This example shows how to search 11 crystals that contain titanium for a bulk modulus of 148.3 GPa, to within 5.0 GPa, by calculating the bulk modulus of one candidate at a time with PET-OMAD-S in UPET 0.3.1.

Earlier calculations give the formation energy for every candidate, as shown here.

| candidate | structure | formation energy (eV/atom) |
|---|---|---|
| TiNb3N4 | Pm-3m | −1.369 |
| Ti5Ru4W | P4/mmm | −0.592 |
| Ti6AlInC2 | P4/mmm | −0.640 |
| ZrTiMo2Si4 | Pmm2 | −0.420 |
| ZrHfTi2N2 | Amm2 | −1.442 |
| Hf2TiC3 | Immm | −0.941 |
| Hf4Ti2CN5 | P-3m1 | −1.667 |
| Ti4Al3In | Cmmm | −0.350 |
| Ti6GaSiB | P-6 | −0.583 |
| ZrHf2Ti2N5 | C2/m | −1.925 |
| TiSiC2 | P6_3mc | −0.093 |

We can use earlier results for crystals that contain titanium here: those with a higher formation energy mostly have a lower bulk modulus, so this guides the choice. The first candidate is Ti6GaSiB. Its bulk modulus comes out as 132.4 GPa. That falls short of the target, so we choose a candidate with a lower formation energy, namely Ti6AlInC2 at −0.640 eV/atom. The calculation gives 146.5 GPa. That falls within the tolerance, so the search among the crystals is complete.